Matching a set elastic constant C33 within a group of crystals of four elements

Which of 9 crystals of four elements has an elastic constant C33 of 166 GPa, within 8 GPa? The elastic constant C33 is calculated for one candidate at a time, with SevenNet-l3i5 in SevenNet.

Earlier calculations give the volume per atom of each candidate. The table below lists them.

| candidate | volume per atom (Å³) |
|---|---|
| In4SbAs2P (R3m) | 30.568 |
| ScGaIn2O6 (R3) | 12.106 |
| Al3NiIrRu (P4mm) | 13.233 |
| Mg2HfTiO6 (P4/mmm) | 12.410 |
| ZrTi2Cr2N5 (R3m) | 9.769 |
| Ba2AlSbO6 (P4/mmm) | 13.297 |
| Ba2ScSbO6 (P4/mmm) | 14.491 |
| LuNbSi2O8 (I-4m2) | 11.102 |
| Y2Sc2AlN5 (R3m) | 12.218 |

Earlier results for crystals of four elements show that those with a larger volume per atom mostly have a lower elastic constant C33. This trend guided the choice of candidates.

1. The first calculation, for Ba2AlSbO6, gives 204 GPa.
2. This lies above the target. A larger volume per atom is needed. Ba2ScSbO6 has 14.491 Å³ and gives 203 GPa.
3. The value is too high. The search moves to a larger volume per atom. In4SbAs2P, with 30.568 Å³, gives 81 GPa.

Of the values computed in three runs, the one for Ba2ScSbO6 (203 GPa) came closest. By those results and the search rule, the wanted crystal should have a volume per atom between 14.491 Å³ and 30.568 Å³. No untried candidate falls there, so the search ends without a result.